## Crystals of space group Pm-3m with a chosen linear thermal expansion coefficient at 300 K

Which of these 10 crystals of space group Pm-3m has a linear thermal expansion coefficient at 300 K of 48 ×10⁻⁶/K, within 1 ×10⁻⁶/K? The linear thermal expansion coefficient at 300 K is calculated with PET-OMAD-S in UPET 0.3.1, one candidate at a time. From earlier calculations, the candidates have the following values of Debye temperature.

```
candidate  elastic Debye temperature (K)
SrCa3Se4                          304.96
Sr4SeS3                           304.31
SrCa3Te4                          233.46
LuRh3B                            345.96
Rb4IBr3                           129.99
SrCa3S4                           410.34
Zr4CN3                            637.40
Y4Se3S                            270.47
Ca3BiN                            369.64
Mg8Si3Sn                          443.54
```

The choice here is guided by earlier results for crystals of space group Pm-3m, where a higher Debye temperature has mostly come with a smaller linear thermal expansion coefficient at 300 K.

First up is Zr4CN3, with a result of 6 ×10⁻⁶/K.

Since the result is below the target, a crystal with a lower Debye temperature comes next. Rb4IBr3, at 129.99 K, gives 49 ×10⁻⁶/K.

The result falls within the tolerance, so this crystal is the answer and no more candidates need checking.